The question is which of 9 films with (010) faces has an ionisation energy of 5.56 eV, within 0.04 eV. I calculated the ionisation energy for one candidate at a time, with PBE in VASP 6.6.1.

Earlier calculations give the band gap of each candidate. Here they are:

| candidate | crystal structure | film | band gap (eV) |
|---|---|---|---|
| Ga2InN3(010) | Cm | 10.0 Å | 0.8 |
| Ga2Se3(010) | Cc | 12.0 Å | 1.3 |
| ZrHfTi2O8(010) | Imm2 | 10.1 Å | 1.8 |
| Al2GaP3(010) | Imm2 | 5.8 Å | 0.6 |
| Sc2GeTe3Se(010) | Imm2 | 8.8 Å | 0.6 |
| SiGe2C3(010) | Cm | 6.4 Å | 0.3 |
| Al2GaInP4(010) | Cm | 9.9 Å | 1.1 |
| Cd3TeSeS(010) | Imm2 | 11.1 Å | 1.1 |
| YSc4N5(010) | Immm | 4.6 Å | 0.5 |

Earlier results tell us something about films with (010) faces. When the band gap is larger, the ionisation energy is mostly higher too. I relied on that.

1. The search began with SiGe2C3(010). That gives 4.69 eV.
2. That is too low. So the next candidate has a larger band gap: Al2GaP3(010), at 0.6 eV. It gives 5.55 eV.

This is the one. The search among the crystals stops here.